The question addressed is at which thickness of a film with (100) faces the surface energy of PtRu (Pmn2_1) reaches 2.429 J/m², within 0.008 J/m². This is answered by PET-OMat-S calculations in UPET. Runs are possible at 4.1, 5.4, 6.8 and 8.2 Å and at no other settings.

A first run was made at 8.2 Å, giving 2.474 J/m². Since the first run, at an extreme setting, gave a value that was too high, the settings on one side only are left. The next run is made with 6.8 Å, giving 2.452 J/m².

Since the last step moved in the right direction but fell short, a run further on, at 5.4 Å, was made and gave 2.425 J/m². The result lies within the tolerance of the target, and no further runs are made. In total, three runs were required.